# Tuning the minimum direct gap of LaLuO3 (Pnma) by biaxial strain in the (100) plane

Goal: find the biaxial strain in the (100) plane that brings the minimum direct gap of LaLuO3 (Pnma) to 4.072 eV within 0.008 eV, using PBEsol calculations in VASP 6.6.1. I can run the calculation at -3.6, -2.4, -1.2 and 0 % and at no other setting.

Starting point: 0 %, with a result of 4.160 eV. The first run was at the end of the setting range, and its value was too high. With only one direction left, I moved to -2.4 %, which gave 4.071 eV. The result is within tolerance of the target, so no further runs are needed. Total: two runs. An interpolation between the runs puts the exact value of 4.072 eV at about -2.37 %.